## Searching among crystals that contain copper for a given elastic constant C12

Which of 13 crystals that contain copper has an elastic constant C12 of 98.85 GPa, to within 3.00 GPa? The elastic constant C12 is calculated with PET-MAD-S 1.6 in UPET, one candidate at a time. Earlier calculations have provided the formation energy for every candidate. These are collected in the following table.

| candidate | structure | formation energy (eV/atom) |
|---|---|---|
| LuYCuOs | F-43m | -0.321 |
| CuInS2 | P-4m2 | -0.661 |
| Be2InCuS4 | I-42m | -0.922 |
| InCu2Pd2SnBi2 | P3m1 | -0.170 |
| CsTiCuN2 | P-4m2 | -0.665 |
| LuCuPF | R3m | -1.891 |
| CuAsN2 | I-42d | 0.366 |
| LiIn2Cu | F-43m | -0.036 |
| Cu2AgSb | P3m1 | 0.173 |
| MgV3Cu3Pd | P4mm | 0.076 |
| Ga2CuAsS2 | I-4m2 | -0.602 |
| GaCd2CuS4 | I-42m | -0.762 |
| Ti2CuAuSi4 | P-4m2 | -0.369 |

Previous results for crystals that contain copper suggest that a higher formation energy generally accompanies a higher elastic constant C12. The choice of candidate is guided by this.

We begin with InCu2Pd2SnBi2, and its elastic constant C12 is found to be 80.23 GPa. The target has not been reached, and so the next choice is Cu2AgSb, with a higher formation energy (0.173 eV/atom). This gives 93.27 GPa. The straight line through the last pair of results reaches the target at a formation energy of about 0.320 eV/atom. We therefore take CuAsN2, whose formation energy is 0.366 eV/atom, and find 134.56 GPa. The search closes without a result. Both the rule used to choose candidates and the values computed so far point to a formation energy in the interval from 0.173 eV/atom to 0.366 eV/atom, and no candidate left untested lies in it. Of the crystals examined, Cu2AgSb came closest, at 93.27 GPa.